### Searching crystals with the zinc-blende structure for a wanted band gap

The task is to pick, from 13 crystals with the zinc-blende structure, one with a band gap of 1.77 eV, allowing 0.07 eV either way. The band gap of each candidate is calculated with r2SCAN+SOC in VASP, one at a time. The structures themselves come from an earlier relaxation with PBEsol, not from the method used for the properties. For each candidate we already know the mean atomic mass, as the following table shows.

| candidate | mean atomic mass (u) |
|---|---|
| GaAs | 72.3 |
| TaC | 96.5 |
| SiC | 20.0 |
| GaBi | 139.4 |
| LuTe | 151.3 |
| GePb | 139.9 |
| TiGe | 60.2 |
| SiGe | 50.4 |
| GaP | 50.3 |
| GaSb | 95.7 |
| TaGe | 126.8 |
| GeSn | 95.7 |
| TiC | 29.9 |

A useful guide here comes from earlier results for crystals with the zinc-blende structure. In these, a higher mean atomic mass is mostly found together with a smaller band gap, and we chose candidates accordingly. Our first choice is GePb, with a calculated band gap of 0.00 eV. This is too low, so we next take a crystal with a lower mean atomic mass: SiC, whose mean atomic mass is 20.0 u. It gives 1.72 eV. This is the crystal we were looking for, so the search ends here after two runs.